# Search among crystals that contain scandium for a wanted formation energy

We searched 10 crystals that contain scandium for one with a formation energy of -2.607 eV/atom, within 0.070 eV/atom, calculating the formation energy of each candidate in turn with WC in GPAW 26.7.0.

The table below gives the mean nearest-neighbour distance for each candidate, taken from calculations made earlier.

```json
[
  {"candidate": "Sc2GaInN4", "structure": "P-42m", "mean nearest-neighbour distance (Å)": 2.04},
  {"candidate": "YSc2N3", "structure": "P-3m1", "mean nearest-neighbour distance (Å)": 2.28},
  {"candidate": "ScGaO3", "structure": "R3c", "mean nearest-neighbour distance (Å)": 1.98},
  {"candidate": "Sc3InN", "structure": "Pm-3m", "mean nearest-neighbour distance (Å)": 2.39},
  {"candidate": "ScAlN2", "structure": "R-3m", "mean nearest-neighbour distance (Å)": 2.11},
  {"candidate": "LiSc2Rh", "structure": "Heusler", "mean nearest-neighbour distance (Å)": 2.81},
  {"candidate": "ScAuSn", "structure": "half-Heusler", "mean nearest-neighbour distance (Å)": 2.78},
  {"candidate": "ScB2", "structure": "P6/mmm", "mean nearest-neighbour distance (Å)": 2.04},
  {"candidate": "ScInN2", "structure": "P3m1", "mean nearest-neighbour distance (Å)": 2.11},
  {"candidate": "ScGa2InO6", "structure": "P-3m1", "mean nearest-neighbour distance (Å)": 2.00}
]
```

For crystals that contain scandium, earlier results had shown that the mean nearest-neighbour distance and the formation energy mostly rose together, with a larger mean nearest-neighbour distance giving a higher formation energy. We relied on this when choosing.

The calculation for the first candidate, ScGaO3 (R3c), gave -2.736 eV/atom.

Since the value was too low, the next candidate had a larger mean nearest-neighbour distance. This was Sc2GaInN4, with a mean nearest-neighbour distance of 2.04 Å, and it gave -0.928 eV/atom.

From the last two results, a linear estimate pointed to a mean nearest-neighbour distance of about 1.98 Å. Among the remaining candidates, ScGa2InO6 was closest, with 2.00 Å, and its result was -2.257 eV/atom.

After three runs, the search was stopped. The results and the search rule placed the mean nearest-neighbour distance of the wanted crystal between 1.98 Å and 2.00 Å, and no remaining candidate had a value there. Of the crystals computed, ScGaO3 (R3c) came closest, with -2.736 eV/atom against the target of -2.607 eV/atom.